At which thickness of a hydrogen-capped film with (110) faces does Si (diamond) have an ionisation energy of 4.729 eV, within 0.020 eV? To find out, we run PBEsol calculations in GPAW 26.7.0 at several settings. Calculations are available only at 3.8, 7.7, 11.5 and 15.4 Å, so the answer has to be chosen from among these settings.

At 11.5 Å, the first run gives a value of 4.640 eV. That lies below the target. To learn which way to move, we add a run at 7.7 Å, which gives 4.726 eV. This is within the tolerance, so the search ends here after two runs.